### Target band gap within crystals that contain bismuth: candidate search

From 12 crystals that contain bismuth, a crystal with a band gap of 0.9 eV, within 0.1 eV, is to be found. Candidates are calculated singly with r2SCAN in the unnamed code. For each candidate, the volume per atom from previous calculations is shown in the table below.

```
candidate              volume per atom (Å³)
BaBi (P-6m2)                         46.057
NaLiBi2O6 (R32)                      12.606
LiWBiO6 (Imma)                       15.840
Sr3BiAs (Pm-3m)                      40.072
Cu2BiSbS4 (Pmn2_1)                   21.425
LaBiTeO2 (I4mm)                      21.325
ScBiO3 (R-3c)                        13.104
Li4Ag2BiSb (P-4m2)                   18.829
GdPtBi (half-Heusler)                25.566
LaGd3Pt4Bi4 (P-43m)                  26.148
AlGaBi2 (P3m1)                       32.171
LiTi2BiO6 (R3)                       11.446
```

In choosing among the candidates, use is made of the observation that, for crystals that contain bismuth, a larger volume per atom mostly goes with a smaller band gap.

BaBi is calculated first, giving 0.0 eV. Since the value is too low, AlGaBi2 is calculated next for its smaller volume per atom of 32.171 Å³. The result is 0.0 eV. This is too low, so a crystal with a smaller volume per atom is taken next: Cu2BiSbS4, with 21.425 Å³. It gives 0.9 eV. The search among the crystals ends here, since this one fulfils the condition.